Search over the pressure for a specified product of resistivity and mean free path in Hf (hcp)

At what pressure does the product of resistivity and mean free path of Hf (hcp) reach 13.387 ×10⁻¹⁶ Ω m², to within 0.009 ×10⁻¹⁶ Ω m²? This is answered with a series of PBEsol calculations in the unnamed code. The permitted settings are fixed at 0, 1, 2 and 4 GPa, and no other values can be requested.

The first run, at 0 GPa, gives 13.564 ×10⁻¹⁶ Ω m². The first run used a setting at the end of the available range, and its result was too high. Only settings on one side therefore remain, and the next to try is 1 GPa, which gives 13.516 ×10⁻¹⁶ Ω m².

A straight line through the last two runs reaches the target at about 3.7 GPa. The nearest available setting is 4 GPa, which gives 13.393 ×10⁻¹⁶ Ω m². This meets the target of 13.387 ×10⁻¹⁶ Ω m² within the tolerance, which concludes the search.